The target was a mean nearest-neighbour distance of 2.36 Å for CaZn2P2 (P-3m1), with a tolerance of 0.01 Å, and the setting to find was the pressure. All runs used LDA in CP2K 2026.2. Only the settings 0, 5, 10 and 20 GPa were available for runs, so I could not check anything in between.

The first run, at 0 GPa, gave 2.48 Å. The result so far was too high, and pressure usually brings the atoms closer together. That pointed to 10 GPa as the next setting, which gave 2.41 Å.

A linear estimate from the previous two points gave about 17.1 GPa. I ran the nearest available setting, 20 GPa, which gave 2.36 Å. The result was within the tolerance, which ended the search after three runs.